At which biaxial strain in the (010) plane does the strain normal to the plane of Al2Ga4SbP5 (Cm) come to 0.92 %, within 0.10 %? Calculations with GFN1-xTB in tblite are used to answer this. Calculations are available only at the following settings: -1.6, -0.8, +0.8 and +1.6 %.

The search starts at +1.6 %, with a result of −1.00 %. It is known that a crystal that is stretched in a plane usually gets thinner across it. As the value was too low, the search moved to −0.8 %, and the result was 0.54 %.

A straight line through the last two runs reaches the target at about −1.39 %. The nearest available setting is −1.6 %, which gives 1.13 %. The search ends without a match. The settings −1.6 % and −0.8 % are adjacent, and their results bracket the target of 0.92 %, yet both fall outside the tolerance. The closest result, 1.13 %, belongs to −1.6 %. A straight line between the two results meets the target at approximately −1.32 %.

For reference, the runs are tabulated below in the order in which they were made.

```
strain (%)  normal strain (%)
1.6                     −1.00
−0.8                     0.54
−1.6                     1.13
```